Setting the longitudinal speed of sound of Cu (fcc) by adjusting the share of Cu replaced by Al

This page records a search for the share of Cu replaced by Al at which the longitudinal speed of sound of Cu (fcc) comes to 6.38 km/s, with a tolerance of 0.20 km/s. All runs use PET-OMAD-S in UPET 0.3.1. The runs are restricted to 0, 25, 75 and 100 %. No other settings can be used.

Starting at 100 %, the result is 6.88 km/s. With the first run at the end of the available range and its result too high, the search can only move one way. Next is 75 %, which gives 5.64 km/s. The search ends without a match. 75 % and 100 % are adjacent settings whose results bracket 6.38 km/s, yet both fall outside the tolerance. 100 % comes closest, giving 6.88 km/s. Interpolating linearly between them puts the target at roughly 90 %.